The aim was to find the pressure at which the density of HfNbN2 (P-6m2) reached 11.64 g/cm³, within 0.03 g/cm³. Calculations with PBE in Quantum ESPRESSO 7.5 were used. Runs were possible only at 0, 5, 10 and 15 GPa.

Run 1 was made at 10 GPa and gave 11.46 g/cm³.
The value so far was too low. Since pressure raises the density, the next run used 15 GPa, which gave 11.63 g/cm³.
The result fell inside the tolerance, so no further runs were made. The search took two runs.